The task is to find, among 15 crystals that contain cobalt, a crystal whose maximum zone-centre phonon frequency without LO shift is 271.55 cm⁻¹ within 9.00 cm⁻¹. The calculations use PBEsol in CP2K 2026.2. They are done one candidate at a time. Previous calculations already give one property for each candidate. That property is the bulk modulus. The table shows it.

| candidate | bulk modulus (GPa) |
|---|---|
| Co2P (antifluorite) | 251.0 |
| TiCoSi (half-Heusler) | 173.7 |
| LiCo2Sn (Heusler) | 133.1 |
| TaCo2Ir (P4/mmm) | 298.0 |
| NbCo2Ru (P4/mmm) | 279.1 |
| TaCoIrRu (Pmmm) | 312.7 |
| Al2CoRu (P4/mmm) | 198.4 |
| VCoSn (half-Heusler) | 156.6 |
| NbCoSi (half-Heusler) | 207.8 |
| VCoSi (half-Heusler) | 210.8 |
| TiCo2Ir (P4/mmm) | 268.8 |
| CoSi (P2_13) | 234.2 |
| TaCoSi (half-Heusler) | 220.5 |
| KCoO2 (R-3m) | 142.0 |
| NbCoIrRu (Pmmm) | 302.1 |

Among crystals that contain cobalt, a higher bulk modulus mostly goes with a lower maximum zone-centre phonon frequency without LO shift. Earlier results show this. It guides which candidate to try next.

First candidate: NbCoIrRu, with a maximum zone-centre phonon frequency without LO shift of 215.13 cm⁻¹.

The result is too low. TiCo2Ir has a lower bulk modulus, namely 268.8 GPa. It comes out at 272.42 cm⁻¹.

This is the crystal we were looking for. Its result matches the target, 271.55 cm⁻¹.